### Target effective hole mass: a search across crystals of two elements

I looked for a crystal among 12 crystals of two elements with an effective hole mass of 0.55 mₑ, within 0.09 mₑ, calculating the effective hole mass for one candidate at a time with PBE+D3(BJ) in GPAW. Each candidate's band gap was already available from earlier calculations. I list them here.

| candidate | structure | band gap (eV) |
|---|---|---|
| GaN | wurtzite | 1.7 |
| Te2S | C2 | 0.5 |
| GaN | zinc blende | 1.6 |
| BAs | zinc blende | 1.2 |
| Na3Sb | P6_3/mmc | 0.6 |
| SbI3 | R-3 | 2.0 |
| VCl2 | C2/m | 1.3 |
| GaSe | P6_3mc | 0.8 |
| LiO | P6_3/mmc | 2.2 |
| GaSe | P-6m2 | 0.8 |
| ZnO | wurtzite | 0.8 |
| GaS | R-3m | 1.4 |

For crystals of two elements, earlier calculations show that the effective hole mass mostly rises with the band gap: a larger band gap usually comes with a larger effective hole mass. This guided my choice. The first candidate is GaN (zinc blende), whose effective hole mass comes out as 0.32 mₑ. The value is below the target. Moving to a larger band gap, I calculated SbI3, whose band gap is 2.0 eV, and found 1.37 mₑ. Linearly, the last two results suggest a band gap of roughly 1.7 eV. The nearest remaining candidate, GaN (wurtzite) (1.7 eV), gives 0.37 mₑ. The closest value I obtained was 0.37 mₑ, for GaN (wurtzite). Taken together with the rule used to guide the search, the results so far place the band gap of the wanted crystal between 1.7 eV and 2.0 eV. Because none of the remaining untried candidates lies in that window, the search ends here without a match.